# Finding the thickness of a film with (110) faces at which GaAlSb2 (I-42d) reaches a chosen minimum direct gap

Using VASP 6.6.1 and HSE06, we search for the thickness of a film with (110) faces at which GaAlSb2 (I-42d) reaches a minimum direct gap of 1.755 eV within 0.020 eV. Calculations are available only at the following settings: 4.3, 8.7, 13 and 17.4 Å.

Starting at 13 Å, the calculation yields 1.592 eV. The value is too low, but one result does not show the direction. A second run at 8.7 Å gives 1.761 eV. That value lies close enough to the target of 1.755 eV, and the search stops after two runs.